At what isotropic strain does the pressure of TaN (rock salt) come to 16.2 GPa within 0.8 GPa? I determined this with PBE calculations in the unnamed code. The available runs cover -5.56, -2.44, -1.62, -1.45, -0.74, -0.56, +0.31, +2.24, +3.04 and +3.78 % and nothing in between.

The run at -1.62 % comes out at 18.0 GPa. With the value too high, I used what is known from physics: compressing the lattice raises the pressure. That pointed me to +0.31 %, and the run gave -3.0 GPa.

Drawing a straight line through the last two results puts the target at about -1.45 %. At -1.45 %, the nearest setting I can use, the result is 15.9 GPa. That is close enough, so no further runs were needed.

The table below gives every run, in the order in which I ran them.

```
strain (%)	pressure (GPa)
-1.62	18.0
0.31	-3.0
-1.45	15.9
```